**Solving for the pressure at which LaAlO3 (Imma) reaches a target density**

We seek the pressure at which LaAlO3 (Imma) has a density of 6.719 g/cm³, within 0.008 g/cm³. The calculations use PET-OMAD-S+D3(BJ) in UPET. The available settings are 0, 1.5, 3 and 4.5 GPa. No others can be used.

The search begins at 0 GPa. This gives 6.612 g/cm³. The value so far is too low. We know that pressure raises the density. The next setting is therefore 1.5 GPa. It gives 6.663 g/cm³. A straight line through the last two runs reaches the target at about 3.1 GPa. The nearest available setting is 3 GPa. It gives 6.714 g/cm³. This is close enough. The search is complete after three runs.